### A crystal with a target maximum zone-centre phonon frequency without LO shift from a set of crystals that contain tellurium

We screen 11 crystals that contain tellurium for a maximum zone-centre phonon frequency without LO shift of 293.31 cm⁻¹, within 10.00 cm⁻¹, calculating one candidate after another with SevenNet-0 in SevenNet. The table lists the volume per atom of the candidates, taken from earlier calculations.

| candidate | volume per atom (Å³) |
|---|---|
| CdSnTeSe (Ima2) | 29.8 |
| Cd2TeSe (P3m1) | 33.1 |
| Zn4TeSe3 (Cm) | 25.1 |
| Be7HgTe8 (Pm) | 24.2 |
| ZnPbTeSe (R3m) | 34.1 |
| SrMnTeO6 (P312) | 14.0 |
| Zr2TeN (P4/mmm) | 19.2 |
| CuAsTe2 (R-3m) | 23.4 |
| CaOsTeO2 (P4/mmm) | 18.1 |
| YAl3Te4 (I422) | 27.7 |
| ZnNiTe2 (R3m) | 26.2 |

In crystals that contain tellurium, earlier results link a larger volume per atom mostly to a lower maximum zone-centre phonon frequency without LO shift. This trend guides which candidate comes next.

1. SrMnTeO6 comes first and gives 633.41 cm⁻¹.
2. To lower the result, YAl3Te4 is chosen for its larger volume per atom of 27.7 Å³. It gives 297.97 cm⁻¹.

The result meets the target of 293.31 cm⁻¹ within tolerance, and the search ends with this crystal after two runs.